The question was which of 8 crystals that contain chlorine would reach a Debye temperature of 261.3 K, to within 3.0 K. To answer it, the Debye temperature was calculated for one candidate after another with vdW-DF-cx, using SIESTA 5.4.2.

For all candidates, the mean atomic mass was already available, as shown in the table.

| candidate | structure | mean atomic mass (u) |
|---|---|---|
| K5ICl4 | R-3m | 46.4 |
| LaYCl6 | P-6 | 55.1 |
| Cs3BrCl2 | Immm | 91.6 |
| KHgCl3 | cubic perovskite | 69.2 |
| CsSnCl3 | cubic perovskite | 71.6 |
| LiNbCl6 | R-3 | 39.1 |
| CsRb3Cl4 | Im-3m | 66.4 |
| Cs3RbCl4 | Im-3m | 78.2 |

The choice was guided by earlier results for crystals that contain chlorine, in which a higher mean atomic mass was mostly found together with a lower Debye temperature.

The first candidate was CsRb3Cl4, with a calculated Debye temperature of 210.7 K. Because the result was too low, the search turned to a lower mean atomic mass. K5ICl4, with a mean atomic mass of 46.4 u, gave 203.3 K. Contrary to the rule of thumb, the result for K5ICl4 was further from the target. So the mean atomic mass was not all that counted, and I carried on with the search. To bring the value up, a candidate with a lower mean atomic mass was needed. The choice was LiNbCl6, at 39.1 u, and its result was 262.0 K. This was the crystal that was being looked for, so the search ended.